The aim here is to find the pressure at which NiPtSiGe (Pm) has a mean nearest-neighbour distance of 2.35 Å, to within 0.01 Å. The runs were done with optB88-vdW in VASP. Bear in mind that we can only look at 0, 5, 10 and 15 GPa, since those are the settings for which runs can be done here.

The first run, at 0 GPa, gives 2.39 Å.

The value so far is too high. Since pressure usually brings the atoms closer together, the next setting to try is 5 GPa, which gives 2.37 Å.

A straight-line estimate through the last two runs lands at about 10.0 GPa. Since 10 GPa is the nearest available setting, that was run next, giving 2.35 Å.

That meets the target within the tolerance, which ends the search after three runs.